This section determines the pressure required for K2GeSnCl6 (P4/mmm) to reach a mean nearest-neighbour distance of 2.714 Å within 0.007 Å. All runs were performed in SIESTA at the PBEsol level. Calculations are available only at 0, 2, 4, 6 and 8 GPa.

At 0 GPa, the first calculation yielded 2.817 Å.

As the result is too high and pressure usually brings the atoms closer together, the search was moved accordingly. With 2 GPa, 2.771 Å was obtained.

From a straight line through the last two points, the target is expected at approximately 4.5 GPa, so the nearest available setting, 4 GPa, was used next, giving 2.732 Å.

Since the target was approached but not reached, the setting was taken further to 6 GPa, where 2.699 Å was obtained.

No setting meets the target. The target of 2.714 Å lies between the results for the neighbouring settings 4 GPa and 6 GPa, but neither is within the tolerance. The closest result, 2.699 Å, was obtained with 6 GPa. Linear interpolation between the two results reaches the target at about 5.1 GPa.